Finding the pressure that gives La2LuAl3O9 (Cmmm) a wanted lattice parameter a

The task: find the pressure at which La2LuAl3O9 (Cmmm) has a lattice parameter a of 5.2904 Å, to within 0.0030 Å. Each run is a PBE calculation in VASP. Keep in mind that runs can be done at 0, 1.5, 3 and 6 GPa and nowhere in between.

At 0 GPa, the first result is 5.3402 Å. The current value is too high. Since pressure usually shortens the lattice parameters, we choose 1.5 GPa, and the result is 5.3269 Å. From the last two runs, a linear estimate puts the target at about 5.6 GPa. At 6 GPa, the nearest available setting, the result is 5.2896 Å. This is within the tolerance, so the search stops here.

The following table summarises each run in the order of calculation.

<table>
<tr><th>pressure (GPa)</th><th>a (Å)</th></tr>
<tr><td>0</td><td>5.3402</td></tr>
<tr><td>1.5</td><td>5.3269</td></tr>
<tr><td>6</td><td>5.2896</td></tr>
</table>